To find which of 11 crystals that contain sulfur has a band gap of 0.7 eV within 0.1 eV, candidates are calculated singly with PBE+U in Elk 10.4.9. Geometries were taken from a prior relaxation with PBE.

The candidates and their known mean atomic masses are:

\begin{tabular}{lrr}
\hline
candidate & structure & mean atomic mass (u) \\
\hline
CdZnS2 & P-4m2 & 60.48 \\
Zn3CdSe2S2 & Cmm2 & 66.33 \\
Cd2SeS & P-4m2 & 83.96 \\
BeS & zinc blende & 20.54 \\
MgS & zinc blende & 28.18 \\
Zn2SeS & P-4m2 & 60.45 \\
ZnS & zinc blende & 48.72 \\
ZnCdSeS & P3m1 & 72.21 \\
ZnHgS2 & P3m1 & 82.52 \\
CdS & zinc blende & 72.23 \\
ZnS & wurtzite & 48.72 \\
\hline
\end{tabular}

For crystals that contain sulfur, earlier results link the mean atomic mass to the band gap: where the mean atomic mass is higher, the band gap is mostly smaller. The choice of candidates follows this.

The search starts with ZnS (wurtzite), which gives 2.4 eV. With the value too high, the next candidate is Cd2SeS, with a higher mean atomic mass (83.96 u). It yields 0.7 eV. The crystal matches the target of 0.7 eV. The search ends after two runs.